# Which of the crystals that contain copper meets a target formation energy?

From a pool of 13 crystals that contain copper, one candidate at a time is calculated with LDA in CP2K 2026.2, with the goal of finding a formation energy of -1.3611 eV/atom to within 0.0700 eV/atom. For each candidate, the volume per atom is already available from earlier calculations and is reported below.

| candidate | structure | volume per atom (Å³) |
|---|---|---|
| LaCuO3 | cubic perovskite | 11.010 |
| AlGaCu | Fmmm | 14.301 |
| ZnCuO2 | P4mm | 11.127 |
| CuS | zinc blende | 16.518 |
| Cu2Sn3 | P6_3/mmc | 19.767 |
| Cu3PS4 | Pm | 16.629 |
| Al3Cu | P4/mmm | 14.244 |
| Ga5CuSe8 | P-42m | 22.710 |
| CuAsF4 | R-3m | 11.508 |
| ZnCu | R-3m | 12.063 |
| Cu3Ag3Sn2 | Pmm2 | 15.795 |
| GaInCu2O4 | R-3m | 12.069 |
| Cu2HgGeTe4 | I-42m | 27.649 |

In the case of crystals that contain copper, earlier work shows that a larger volume per atom is largely associated with a higher formation energy, and the search is steered accordingly.

The first candidate, CuS, gives a formation energy of -0.3513 eV/atom.

With the value too high, a smaller volume per atom is sought, and LaCuO3 (11.010 Å³) is selected. It returns -2.2825 eV/atom.

A linear estimate based on the two latest results gives a volume per atom of about 13.638 Å³. The closest remaining crystal, Al3Cu (14.244 Å³), yields -0.1113 eV/atom.

The last two results, joined by a straight line, point to a volume per atom of about 12.382 Å³. Among the candidates left, GaInCu2O4 is nearest, with 12.069 Å³, and gives -1.3607 eV/atom.

As this matches the target within the tolerance, the crystal sought has been found and the search terminates.